### Selection by surface energy from films that contain boron

The task in this entry is to find, among 13 films that contain boron, one whose surface energy is 2.771 J/m² within 0.100 J/m². Each candidate is calculated separately with PBEsol in GPAW 26.7.0.

For each candidate, the table gives its mean nearest-neighbour distance from earlier calculations.

```
candidate,crystal structure,film,mean nearest-neighbour distance (Å)
InBAs2(11-20),R3m,7.6 Å,2.1915
ScB12(001),Fm-3m,7.4 Å,1.7311
FeNiB2(010),Pmc2_1,11.7 Å,1.9260
B6As(0001),R-3m,7.9 Å,1.7450
CsBSe3(001),P2_1/c,11.8 Å,2.3386
TaB2(11-20),P6/mmm,9.3 Å,1.9778
NbMoB4(11-20),P6/mmm,6.2 Å,1.9440
GaBSb2(11-20),P3m1,4.0 Å,2.2875
CoB(001),Pnma,7.8 Å,1.9079
VReB4(11-20),P-6m2,5.7 Å,1.8347
AlBP2(100),C2/m,11.7 Å,2.0059
ReB2(10-10),P6_3/mmc,7.5 Å,1.9001
BAs(110),zinc blende,11.8 Å,2.0414
```

The choice is guided by a trend seen earlier for films that contain boron. Where the mean nearest-neighbour distance is larger, the surface energy is mostly lower.

1. ScB12(001) comes first and gives 4.053 J/m².
2. Since the result lies above the target, I choose a candidate with a larger mean nearest-neighbour distance. It is ReB2(10-10) (1.9001 Å), and the result is 3.556 J/m².
3. The linear estimate through the last two points is a mean nearest-neighbour distance of 2.1670 Å. The nearest candidate still open is InBAs2(11-20), with 2.1915 Å. The result is 0.212 J/m².
4. A linear estimate from the last two results places the target near a mean nearest-neighbour distance of 1.9685 Å. The closest remaining candidate is TaB2(11-20) (1.9778 Å). It gives 2.672 J/m².

This is the crystal I was looking for.